At which biaxial strain in the (001) plane does the density of SrCaTi2O6 (Cmmm) reach 4.605 g/cm³, within 0.009 g/cm³? This is answered here by calculations with rigid-ion Morse in LAMMPS 22 Jul 2025. For reference, the available settings are -2, -1, 0, +1 and +2 %, and no others.

We begin at -1 %, which gives 4.576 g/cm³.
So far the result is too low, and stretching a crystal usually lowers its density. The search therefore continues with -2 %, and the value becomes 4.623 g/cm³.
Between -2 % and -1 %, two adjacent settings, the result passes the target of 4.605 g/cm³ without landing within the tolerance. The nearer one is -2 %, which gives 4.623 g/cm³. A linear estimate places the target at about -1.6 %.